**The density of PtSi (Pnma) as a function of share of Si replaced by Ge**

This section locates, by PBE calculations in VASP, the share of Si replaced by Ge for which the density of PtSi (Pnma) equals 12.046 g/cm³ within 0.060 g/cm³. Calculations are available only at 0, 25, 50, 75 and 100 %.

We begin at 25 %, which gives 12.346 g/cm³.

This is above the target, and a single run does not show which way to move, so a second run is made at 0 %. It gives 12.059 g/cm³.

This result lies within the tolerance, which ends the search after two runs.